For KTaO3 (cubic perovskite), the question is which pressure gives a density of 7.32 g/cm³ within 0.02 g/cm³. It is answered with LDA calculations, run in the unnamed plane-wave code. The choice is limited to -1, 0, 0.3, 0.7, 1.5, 3, 5, 7.5 and 10 GPa, since these are the only settings at which runs can be made.

The search starts at 0 GPa, with a result of 7.21 g/cm³. Here the value is too low, and pressure raises the density. This points to 3 GPa as the next setting, which yields 7.31 g/cm³. This is within the tolerance of the target, so the search ends after two runs.